Among 11 crystals of space group C2/c, which one has a minimum direct gap of 1.672 eV? The tolerance is 0.100 eV. Candidates are calculated one after another with PBE in VASP. For each candidate, the volume per atom is already available from earlier calculations. These values are collected in the following table.

```json
[
  {"candidate": "Ta2O5", "volume per atom (Å³)": 12.4},
  {"candidate": "MgTiO3", "volume per atom (Å³)": 12.8},
  {"candidate": "Ga2Ge2O7", "volume per atom (Å³)": 12.6},
  {"candidate": "CsFeTe2", "volume per atom (Å³)": 39.7},
  {"candidate": "V2O5", "volume per atom (Å³)": 10.6},
  {"candidate": "Ag2CO3", "volume per atom (Å³)": 15.2},
  {"candidate": "ZnP2O6", "volume per atom (Å³)": 12.0},
  {"candidate": "Nb2O5", "volume per atom (Å³)": 12.4},
  {"candidate": "K3GaP2", "volume per atom (Å³)": 37.8},
  {"candidate": "Ag2PbO2", "volume per atom (Å³)": 18.7},
  {"candidate": "SnO2", "volume per atom (Å³)": 16.9}
]
```

The choice of candidates follows a trend seen in earlier results for crystals of space group C2/c. In these, a larger volume per atom usually comes with a smaller minimum direct gap.

The first candidate is SnO2. Its minimum direct gap comes out as 0.999 eV.

The value is below the target. The next candidate needs a smaller volume per atom. ZnP2O6 has 12.0 Å³ and gives 4.694 eV.

A straight line through the last two results puts the target at a volume per atom of about 16.0 Å³. Of the crystals left, Ag2CO3 comes nearest with 15.2 Å³, and it gives 1.643 eV.

This matches the target of 1.672 eV within the tolerance. It is the crystal that was sought.